Searching crystals of space group Cmcm for a wanted band gap

Target: a band gap of 5.2 eV, within 0.2 eV, among 10 crystals of space group Cmcm. Each candidate is calculated separately with LDA in SIESTA 5.4.2.

For each candidate, the mean nearest-neighbour distance from earlier calculations is as follows.

| candidate | mean nearest-neighbour distance (Å) |
|---|---|
| Al3CoNiCu | 2.41 |
| WB | 2.08 |
| MgS | 2.53 |
| SiGe3 | 2.40 |
| Al2SiO5 | 1.77 |
| Sc3Fe2Si3 | 2.43 |
| CaSO4 | 1.62 |
| InI | 3.19 |
| ZrSn2 | 2.94 |
| MgGeO3 | 1.93 |

For crystals of space group Cmcm, previous results show the band gap is mostly smaller where the mean nearest-neighbour distance is larger. We use this to pick the next candidate.

Starting with MgS, the calculated band gap is 2.3 eV. The result is below the target, so the next candidate should have a smaller mean nearest-neighbour distance. MgGeO3 has 1.93 Å and comes out at 2.7 eV. Too low. Going to a smaller mean nearest-neighbour distance, I picked CaSO4 (1.62 Å), which gives 6.1 eV. The last two results, joined by a straight line, point to a mean nearest-neighbour distance of about 1.70 Å. Among the candidates left, Al2SiO5 is nearest, with 1.77 Å, and gives 5.9 eV. Nothing found after four runs. The goal was 5.2 eV, and the results point to a mean nearest-neighbour distance somewhere between 1.77 Å and 1.93 Å. No candidate left to try sits in that range. The nearest value came from Al2SiO5, with 5.9 eV.